For Co (fcc), the thickness of a film with (001) faces giving a net spin moment per atom of 1.71 μB, within 0.01 μB, was sought. The runs used PBEsol in the unnamed plane-wave code. Runs were available for 3.5, 8.7, 13.9 and 19.1 Å, and only for these.

The run at 3.5 Å came first and yielded 1.79 μB. The value from the first run was too high. That run had used an extreme setting, so all remaining settings lay on one side of it, and 8.7 Å came next, giving 1.71 μB. This lay close enough to 1.71 μB, and the search was ended after two runs.